### Dependence of the lattice parameter b of LuYGaN3 (Imm2) on pressure

For LuYGaN3 (Imm2), the pressure is sought at which the lattice parameter b equals 4.76 Å, with a tolerance of 0.01 Å. The values are obtained from calculations with PET-OMat-S in UPET 0.3.1. Calculations can be performed only at the following settings: 0, 3, 6, 9 and 12 GPa.

A first calculation is carried out at 12 GPa and returns 4.68 Å.

The result so far is too low. The relation that pressure usually shortens the lattice parameters determines the side on which the search continues, and the calculation at 6 GPa yields 4.73 Å.

According to a linear estimate from the last two runs, the target lies at about 2.4 GPa. The calculation is carried out at 3 GPa, the nearest available setting, and produces 4.76 Å.

With this result the target of 4.76 Å is met within the tolerance, and the search is complete.

The runs described above are listed in the following table in the order in which they were carried out.

```
pressure (GPa)  b (Å)
12               4.68
6                4.73
3                4.76
```